I wanted to find the pressure at which BiSbO4 (Cmmm) had a lattice parameter b of 7.1082 Å, to within 0.0100 Å, and ran PBEsol calculations in VASP 6.6.1 to find it. I was limited to runs at 0, 4, 8 and 12 GPa, so no intermediate settings were tried.

Starting at 0 GPa, I got 7.3414 Å. With the result too high, I used the fact that pressure usually shortens the lattice parameters to pick the side of the next step. 8 GPa gave 7.1782 Å.

A straight line through the last two runs reached the target at about 11.4 GPa. The nearest available setting was 12 GPa, which gave 7.1139 Å. That was within the tolerance of the target, so the search stopped there.